## Locating the biaxial strain in the (0001) plane at which Al2AsP (P3m1) attains a given minimum direct gap

A series of r2SCAN+D3(BJ) calculations in GPAW 26.7.0 was undertaken to establish the biaxial strain in the (0001) plane at which the minimum direct gap of Al2AsP (P3m1) lies within 0.1 eV of 2.5 eV. The runs are restricted to 0, +1.2, +2.4 and +3.6 %, and no other settings are available.

The initial run was made at +1.2 % and produced 2.3 eV.

This value is too low, and a single run does not show in which direction to proceed. A second run was therefore made at +2.4 %, giving 2.1 eV.

A straight line through the last two runs reaches the target at about 0.0 %. The nearest available setting is 0 %, which gave 2.5 eV.

The search is therefore complete, having required three runs in total.

All of the runs discussed in this section are collected below in chronological order.

| strain (%) | minimum direct gap (eV) |
|---|---|
| 1.2 | 2.3 |
| 2.4 | 2.1 |
| 0 | 2.5 |